To find which of 13 crystals that contain germanium comes within 0.10 eV of a band gap of 3.72 eV, I ran PBE in Quantum ESPRESSO for one candidate at a time. Structure relaxation was done earlier, with PBEsol.

For every candidate, the mean atomic mass is known in advance:

```
candidate   structure  mean atomic mass (u)
SiGeN2O            Cc                  28.9
Si3Ge2C            Cm                  40.3
GeSn3O8          Cmmm                  46.4
HfGeO4         Pmn2_1                  52.5
Co6Si5Ge         Pmm2                  47.2
Hf3SiGe2N8       C2/m                  58.6
Si2GeN4        P2_1/m                  26.4
ZrSiGe2O8        P2/m                  32.7
TaWSi2Ge2      P4/mmm                  94.4
RuGe2          I4/mmm                  82.1
GeSnPCl           R3m                  64.4
HfGeO4          I-4m2                  52.5
MgNi4Ge         P-6m2                  55.3
```

In earlier results for crystals that contain germanium, the band gap was mostly smaller where the mean atomic mass was higher. I took this as the guide for the search.

I started with Co6Si5Ge. Its band gap comes out as 0.00 eV. The result is below the target, so I took Si2GeN4, with a lower mean atomic mass of 26.4 u. It gives 3.73 eV. This is the crystal in question. The search is finished after two runs.